Which of 8 crystals of space group Pmmm has a transverse speed of sound of 3.15 km/s, within 0.10 km/s? The candidates are calculated one by one with PBEsol in VASP 6.6.1.

Values of the mean nearest-neighbour distance, known from earlier calculations, are tabulated below for all candidates.

```
candidate,mean nearest-neighbour distance (Å)
YSc2AlN4,2.173
Zr2CN,2.287
CuAuPd4Sn2,2.768
YSc2GaN4,2.202
YSc2InN4,2.293
Mg3PtTe2Se2,2.737
TaCoIrRu,2.664
FeCo2Pt,2.471
```

Within crystals of space group Pmmm, earlier results show a lower transverse speed of sound mostly accompanying a larger mean nearest-neighbour distance, which guides the selection.

A first calculation for Mg3PtTe2Se2 yields 2.24 km/s. The result lies below the target. Moving to a smaller mean nearest-neighbour distance, the next candidate is TaCoIrRu, at 2.664 Å, and it gives 3.16 km/s. The search is complete, since this crystal meets the target, 3.15 km/s.